The task is to find the thickness of a film with (11-20) faces at which MgZnHgTe3 (P3m1) has a minimum direct gap of 1.591 eV, to within 0.040 eV. The calculations use r2SCAN in the unnamed plane-wave code. Calculations are available only at the following settings: 4.5, 6.7, 9 and 11.2 Å.

The first run, at 4.5 Å, gives 2.415 eV. The search began at one boundary of the settings, where the value proved too high. Moving to the only side left, it tries 9 Å and finds 1.767 eV. The last step went the right way but not far enough, so the next run goes further, to 11.2 Å. It gives 1.585 eV. The value is within the tolerance, which completes the search after three runs.